Calculations with PBE+D3(BJ) in GPAW were used to determine at which strain along [010] under uniaxial stress the volume per atom of WMo3Se2S6 (Pm) came to 17.856 Å³, within 0.010 Å³. The calculations were restricted to the settings -1, -0.5, 0, +0.5 and +1 %, and no other values were accessible.

Starting at 0 %, the first result was 17.909 Å³. The result up to this point had been too high. As stretching a crystal usually gives it more volume, -0.5 % lay on the side that should correct this, and it gave 17.851 Å³. This met the target within the tolerance, which concluded the search. Between the runs, an interpolation gave about -0.457 % as the setting for exactly 17.856 Å³.